This search looks for a crystal among 13 crystals that contain oxygen whose band gap comes to 5.79 eV, to within 0.20 eV. Each is calculated in turn with LDA in the unnamed code. The table lists the known mean atomic mass of each candidate.

```
candidate	mean atomic mass (u)
WO3 (Pm-3m)	58.0
RbCdCO3F (P-6m2)	39.6
BaO (zinc blende)	76.7
NaNbO3 (Pm-3m)	32.8
Ga2O3 (Cmc2_1)	37.5
CO2 (Cmce)	14.7
MgO2H2 (P-3m1)	11.7
SiO2 (Ima2)	20.0
BiOF (P4/nmm)	81.3
PbZrO3 (Pm-3m)	69.3
MgO2 (I4/mcm)	18.8
EuO (rock salt)	84.0
CaWO4 (I4_1/a)	48.0
```

For crystals that contain oxygen, a higher mean atomic mass has mostly gone with a smaller band gap in earlier results. That trend steers the selection.

First candidate: CaWO4. Band gap: 4.07 eV. Result too low. Next candidate SiO2, mean atomic mass 20.0 u, lower than before. Result 5.67 eV. This crystal is the one the search was looking for.